## Finding the pressure at which CaO (rock salt) reaches a set density

At which pressure does the density of CaO (rock salt) come to 3.432 g/cm³? The tolerance is 0.020 g/cm³. Runs are done with PW91 in GPAW. The choice is limited to 0, 4, 8 and 12 GPa. Runs at other settings are not possible.

At 0 GPa, the first calculation gives 3.304 g/cm³.

The result is too low. From physics, pressure raises the density. That points to 8 GPa as the next setting. 8 GPa gives 3.527 g/cm³.

Drawing a straight line through the two latest runs points to about 4.6 GPa. So the next run is at 4 GPa, which gives 3.421 g/cm³.

This is within the tolerance. The search ends here.